Calculations with r2SCAN+D3(BJ) in VASP serve to find the number of layers that brings the electron affinity of SnS2 (P6_3mc) to 5.269 eV, to within 0.008 eV. Calculations are available only at 1, 2, 3 and 4 layers, so the answer must be chosen from these settings.

At 1 layer, the starting point, the result is 5.123 eV. The opening run, at the outermost setting, returned a value that is too low. The remaining candidates all lie on one side of it, so 3 layers follows, with a result of 5.252 eV.

The change was in the right direction yet fell short, and 4 layers is tried next, with 5.274 eV as the result. The result is within the tolerance, which ends the search after three runs.

The table below lists all runs described above, in the order in which they were performed.

| layers | electron affinity (eV) |
|---|---|
| 1 | 5.123 |
| 3 | 5.252 |
| 4 | 5.274 |